# Determination of the pressure at which Cd2TeSe (P3m1) attains a prescribed density

For Cd2TeSe (P3m1), the pressure is sought at which the density equals 6.4 g/cm³ within a tolerance of 0.1 g/cm³. The calculations are done with LDA in GPAW. The settings for which runs can be made are limited to 0, 2, 4 and 8 GPa. Values between or beyond these cannot be calculated.

The initial calculation at 0 GPa yields 6.0 g/cm³. The result so far is too low, and since pressure raises the density, the setting 2 GPa is the appropriate next step. It gives 6.2 g/cm³. Drawing a straight line through the last two points puts the target near 4.0 GPa. The next run is therefore made at 4 GPa, the nearest available setting, and gives 6.4 g/cm³. This is within the tolerance, and the search ends here.